Among 8 crystals of space group Pmmm, the one with a lattice parameter a of 3.4180 Å, within 0.0400 Å, is sought. Candidates are calculated one after another with SG4, using VASP.

The mean atomic mass of each candidate is already known and is listed below.

```
candidate  mean atomic mass (u)
CuAgPdSn                   99.1
TaNbW2                    160.4
TiAl3                      32.2
CuAgAuSn                  121.8
Al3Ni                      34.9
Al3Ag                      47.2
CoCuAgSn                   87.3
AlCuPd2                    75.8
```

Among crystals of space group Pmmm, earlier calculations indicate that those with a higher mean atomic mass generally also have a larger lattice parameter a, and the selection was made on this basis. Al3Ag is calculated first and gives 2.8120 Å. This result is too low, so a crystal with a higher mean atomic mass is taken next: CuAgPdSn, with 99.1 u. It gives 3.7625 Å. A straight line through the last two results puts the target at a mean atomic mass of about 80.3 u. Of the remaining candidates, AlCuPd2 comes nearest, with 75.8 u, and gives 3.3996 Å. This crystal is therefore the one sought.